### The biaxial strain in the (001) plane at which Ta2NbWO8 (Imm2) reaches a target strain normal to the plane

Which biaxial strain in the (001) plane yields a strain normal to the plane of 2.396 % (within 0.200 %) for Ta2NbWO8 (Imm2)? We answer with PBEsol calculations in the unnamed plane-wave code. The set of possible settings consists of -1.6, -0.8, +0.8 and +1.6 % and nothing in between.

We start at +1.6 % and obtain -1.604 %. The current result is too low. We use the fact that a crystal that is stretched in a plane usually gets thinner across it and choose -0.8 % as the next setting. This run gives 1.026 %. Through the last two results, a straight line hits the target near -2.05 %. At -1.6 %, the nearest setting we can use, we get 2.500 %. With this run the target 2.396 % is met within the tolerance. The search is complete after three runs.